The pressure that brings GaAs (zinc blende) to the wanted change in volume per atom

The task is to find the pressure at which GaAs (zinc blende) has a change in volume per atom of -1.280 %, within 0.090 %. I use bond-order calculations in LAMMPS 22 Jul 2025 for it. The available runs cover 0.5, 1, 1.5 and 2 GPa, with nothing in between.

At 0.5 GPa, the first run comes out at -0.654 %. The first run was made at an extreme of the available settings, and the value obtained was too high. Only the settings on one side therefore remain, and 1.5 GPa is taken next. It gives -1.907 %.

Drawing a straight line through the last two results, I expect the target near 1.00 GPa. I run the nearest available setting, 1 GPa, and get -1.289 %. This lies within the tolerance, so I stop the search.